Selecting a crystal from films with (001) faces by its ionisation energy

The aim is to find, among 10 films with (001) faces, a crystal with an ionisation energy of 3.145 eV, accepted within 0.100 eV. Each candidate is calculated separately with PBE, using Quantum ESPRESSO 7.5.

Earlier calculations provide the band gap for every candidate, as shown in the following table.

```
candidate        crystal structure    film  band gap (eV)
HfGeO4(001)                 I4_1/a   5.3 Å            3.2
WSBr(001)                    F-43m  10.1 Å            0.7
YVO4(001)                   I4_1/a  11.3 Å            2.7
TlCl(001)                rock salt  16.3 Å            2.7
LuScO3(001)                   C2/m  17.6 Å            3.8
Al2Ga2SiO8(001)               C2/m  15.0 Å            1.7
CsI3(001)                     Pnma  10.5 Å            1.9
K2SnTe3(001)                  Cmce   8.8 Å            1.4
YN(001)                  rock salt  14.7 Å            0.2
NaF(001)                 rock salt   7.0 Å            5.5
```

The choice of candidates is guided by earlier results for films with (001) faces: there, a larger band gap mostly comes with a higher ionisation energy.

The first candidate is TlCl(001), with a calculated ionisation energy of 5.475 eV.

Since the value is too high, a candidate with a smaller band gap is chosen next. This is YN(001), whose band gap is 0.2 eV, and its result is 3.214 eV.

That meets the target of 3.145 eV within the tolerance, and the search stops after two runs.